## Finding the right strain along [001] under uniaxial stress for a chosen density in Nb2WMoSe8 (Pmm2)

At which strain along [001] under uniaxial stress does the density of Nb2WMoSe8 (Pmm2) reach 7.19 g/cm³, within 0.01 g/cm³? Calculations with r2SCAN+D3(BJ) in VASP can answer this. Runs were possible at a fixed set of settings only. These were -2.25, -1.5, -0.75 and 0 %.

The first run is at −2.25 %. It gives 7.25 g/cm³. It is known that stretching a crystal usually lowers its density. With the value too high, the search turns to −1.5 %. The result there is 7.22 g/cm³. A straight line through the last two runs hits the target at about −0.75 %. The nearest available setting is −0.75 %. It gives 7.19 g/cm³. The target is reached, and the search ends after three runs.